Electron affinity as the selection criterion among films that contain arsenic

The aim was to find which of 11 films that contain arsenic had an electron affinity of 4.53 eV, within 0.03 eV. The electron affinity was calculated for one candidate at a time with PBE in CP2K 2026.2.

Each candidate's band gap, as obtained in earlier calculations, is given in the following table.

```
candidate           crystal structure                    film  band gap (eV)
GaAlAs2(11-20)                    R3m                  10.2 Å           0.85
Al2GaSbAs2(010)                    Cm                   6.3 Å           0.26
Al4AsP3(11-20)                    R3m                   5.9 Å           0.34
Ga3Sb2As(11-20)                  P3m1                   6.4 Å           0.22
Al2In3As4P(010)                    Cm                   6.3 Å           0.58
Al6AsP4N(100)                       –   8 Å, N at the surface           1.38
Al2SbAs(11-20)                    R3m                   8.5 Å           0.94
Ga2AsP(11-20)                     R3m                   5.9 Å           0.45
Al6SbAsP4(100)                      –  8 Å, Sb at the surface           1.21
AlGa2In2As5(11-20)                R3m                   6.3 Å           0.44
In4As2PN(010)                      Cm                  10.3 Å           0.49
```

For films that contain arsenic, earlier results indicated that the electron affinity was mostly smaller when the band gap was larger. Candidates were picked on that basis.

The search began with Ga2AsP(11-20), which gave 4.78 eV. The result lay above the target. The next candidate, Al2In3As4P(010), had a larger band gap (0.58 eV) and gave 4.53 eV. This crystal met the target, so the search stopped here.